The aim is to find the biaxial strain in the (001) plane at which Sr3HfTi2O9 (Cmmm) has a mean nearest-neighbour distance of 2.1221 Å, to within 0.0020 Å. The runs use PBEsol in VASP 6.6.1. Only a fixed set of settings can be run here: -2, -1, 0, +1 and +2 %.

At 0 %, the result is 2.1029 Å.

So far the result is too low. We know that stretching a crystal usually moves its atoms apart. That points to +2 %, which gives 2.1222 Å. Close enough to the target of 2.1221 Å. The search ends after two runs.